For TaSbCl (P3m1), I want the pressure that puts the lattice parameter c at 7.22 Å, within 0.02 Å. The runs use PBE+D3(BJ) in VASP 6.6.1. Runs were possible only at 0, 2, 4, 6 and 8 GPa, so the answer is limited to these settings.

My first run is at 0 GPa and yields 7.49 Å. So far the result is too high, and pressure usually shortens the lattice parameters. I therefore tried 2 GPa next and got 7.32 Å. A linear estimate gives about 3.2 GPa. The nearest setting to that is 4 GPa, where the result is 7.21 Å. This falls within the tolerance, so I ended the search.